Screening crystals that contain nickel for a given mean nearest-neighbour distance

This section searches 16 crystals that contain nickel for one with a mean nearest-neighbour distance of 2.4960 Å within 0.0100 Å. Each candidate's mean nearest-neighbour distance is calculated in turn with SOGGA, using VASP 6.6.1.

The search is guided by the mean atomic mass, which is already known for all candidates:

```
candidate    structure  mean atomic mass (u)
NiCu2Sn           Amm2                 76.12
NiCu             P-6m2                 61.12
NbV5Ni2          P-4m2                 58.13
Nb3Ni            Pm-3n                 84.35
NiSi              Pnma                 43.39
CoNi3       Cu3Au type                 58.75
Al4CoNi2Cu        Pmmm                 43.47
Al4CoNi2Ir        Pmmm                 59.56
CoNiSi2         P2_1/m                 43.45
TiNiGe           P-62m                 59.73
Nb2VNi            Ama2                 73.86
V3Ni             Pm-3n                 52.88
Nb5VNi2          P-4m2                 79.11
AlGaNi2        Heusler                 53.52
Mn3Ni7PdPt        Pmmm                 73.10
Ni5PdGe3          Amm2                 68.64
```

Among crystals that contain nickel, a higher mean atomic mass has mostly gone with a larger mean nearest-neighbour distance in earlier results. This trend is used to choose which candidate to try.

1. AlGaNi2 is taken first, and its mean nearest-neighbour distance is 2.4759 Å.
2. With the value below the target, a candidate with a higher mean atomic mass is needed, and NbV5Ni2 (58.13 u) gives 2.3906 Å.
3. NbV5Ni2 does not follow the expected trend: its result is further from the target. The mean atomic mass alone is therefore not a reliable guide, and the search carries on. Since the result is below the target, Mn3Ni7PdPt is chosen next for its higher mean atomic mass of 73.10 u. Its result is 2.4823 Å.
4. Drawing a straight line through the two latest results gives a mean atomic mass of about 75.34 u. NiCu2Sn, with 76.12 u, is the nearest of those remaining and gives 2.5580 Å.
5. Linear estimate from the last two results: mean atomic mass about 73.65 u. Closest remaining candidate: Nb2VNi, at 73.86 u. Result: 2.4992 Å.

This meets the target of 2.4960 Å to within tolerance, and the search among the crystals ends.